At which biaxial strain in the (111) plane does the in-plane stress of AlN (rock salt) reach 6.776 GPa, within 2.000 GPa? Answered by r2SCAN calculations in VASP 6.6.1. Only -2, -1, +1 and +2 % are available as settings.

At -2 % the result is -16.898 GPa.

Value too low. Because more stretching needs more tensile stress, the search moves to +1 %. Result: 7.427 GPa. This is within tolerance, and the search ends after two runs.